## A wanted density of states near the Fermi level within a set of crystals that contain zirconium

Which of these 13 crystals that contain zirconium has a density of states near the Fermi level of 1.0 states/eV per atom, within 0.1 states/eV per atom? We calculate the density of states near the Fermi level with PBEsol in VASP, one candidate at a time.

Earlier calculations provide the volume per atom for all candidates, listed here.

| candidate | volume per atom (Å³) |
|---|---|
| ZrV2 (I4/mmm) | 16.0 |
| Zr3Nb3Ga2 (Pmm2) | 18.3 |
| ZrTi2WSi4 (I-4m2) | 16.5 |
| ZrHfNbN3 (I4mm) | 11.2 |
| Zr4WC5 (R-3m) | 12.1 |
| ZrVRuSi2 (I-4m2) | 15.1 |
| ZrHf2Ti2N5 (I4/mmm) | 10.7 |
| ZrCd (P4/nmm) | 21.1 |
| ZrCrSb2 (P-3m1) | 21.9 |
| Zr2FeBiTe2 (P-4m2) | 22.2 |
| Zr2MoC (P6_3/mmc) | 15.9 |
| ZrVMoSi6 (P2) | 14.0 |
| ZrHfCo4Si4 (Cmmm) | 13.1 |

We can use what is known about crystals that contain zirconium. In earlier results, those with a larger volume per atom mostly had a higher density of states near the Fermi level, and we choose the next candidate accordingly.

Our first calculation is for Zr3Nb3Ga2, with a result of 1.3 states/eV per atom. That is too high, so we turn to a crystal with a smaller volume per atom: ZrVRuSi2, with 15.1 Å³. It gives 1.0 states/eV per atom. So this crystal fits the target within the tolerance, and we stop here.